I looked for a crystal among 8 crystals that contain scandium with an effective electron mass of 2.2 mₑ, give or take 0.1 mₑ. Each candidate was calculated in turn with LAK in VASP 6.6.1. All structures come from an earlier relaxation with r2SCAN. The table below gives the minimum direct gap of each candidate, taken from earlier calculations.

| candidate | structure | minimum direct gap (eV) |
|---|---|---|
| ScAlN2 | Cm | 3.305 |
| Sc3AlO6 | R-3 | 4.961 |
| ScB4N5 | R3m | 2.622 |
| ScAlCdTe4 | I-4 | 1.939 |
| Sc2AlN3 | C2/m | 1.192 |
| Sc5InN6 | Cmmm | 1.134 |
| Sc5GaN6 | Amm2 | 2.211 |
| Sc2TaNbO8 | P2 | 4.304 |

I chose the next candidate using a trend from earlier results for crystals that contain scandium: where the minimum direct gap is larger, the effective electron mass is mostly larger as well.

I started with Sc2AlN3, which gives 0.4 mₑ. Too low. I moved to ScAlN2, whose minimum direct gap is larger at 3.305 eV, and got 1.1 mₑ. Below the target, so I went to a larger minimum direct gap. Sc3AlO6 (4.961 eV) gives 2.6 mₑ. A straight line through the last two results puts the target at a minimum direct gap of about 4.519 eV. The nearest candidate left is Sc2TaNbO8 (4.304 eV), and it gives 2.2 mₑ. That is close enough to 2.2 mₑ, so the search ends with this crystal.